# Matching a target volume per atom within a set of crystals that contain sodium

For 11 crystals that contain sodium, the volume per atom is computed candidate by candidate with rSCAN in GPAW 26.7.0 until one reaches 20.0 Å³ within 0.5 Å³. The mean atomic mass of each candidate is known beforehand and listed below.

| candidate | mean atomic mass (u) |
|---|---|
| NaCl (rock salt) | 29.22 |
| NaI (rock salt) | 74.95 |
| NaTi2PC (P4mm) | 32.34 |
| Na2GeS3 (Cmc2_1) | 35.80 |
| Na2PdC2 (P-3m1) | 35.28 |
| NaMoS3 (cubic perovskite) | 43.02 |
| NaLi3I4 (Pm-3m) | 68.93 |
| NaSbSe2 (R-3m) | 75.67 |
| NaTi2SbC (P4/mmm) | 50.50 |
| Na4BrCl3 (Pm-3m) | 34.78 |
| NaLi7O4 (P-43m) | 11.30 |

The selection is guided by earlier results for crystals that contain sodium: in these, mean atomic mass and volume per atom mostly increase together.

The first calculation, for NaLi7O4, yields 8.9 Å³.

The result is too low. Next is a crystal with a higher mean atomic mass: NaTi2SbC, with 50.50 u. It gives 16.4 Å³.

The last two points, taken as linear, give a mean atomic mass of about 69.32 u for the target. The nearest remaining candidate, NaLi3I4 with 68.93 u, gives 29.2 Å³.

Over three runs, the search yields no match. A mean atomic mass between 50.50 u and 68.93 u is indicated for the sought crystal by the data obtained and by the search rule. Among the untried candidates, none lies within these bounds. NaTi2SbC gives the closest result, 16.4 Å³.